To find the pressure at which In3SbP2 (I-4m2) has a maximum zone-centre phonon frequency without LO shift of 308 cm⁻¹ (within 1 cm⁻¹), I ran a series of PBEsol calculations in GPAW 26.7.0. The available settings are limited to 0, 1.5, 3 and 4.5 GPa, so the answer has to be taken from among these.

At 0 GPa, the calculation gives 300 cm⁻¹. With the first run at the end of the available range giving a value that is too low, all remaining settings lie on one side of it. Of these, 3 GPa is tried next and gives 319 cm⁻¹. A straight line through the last two runs reaches the target at about 1.3 GPa. The nearest available setting is 1.5 GPa, which gave 308 cm⁻¹. With the result inside the tolerance, the search stops at this point.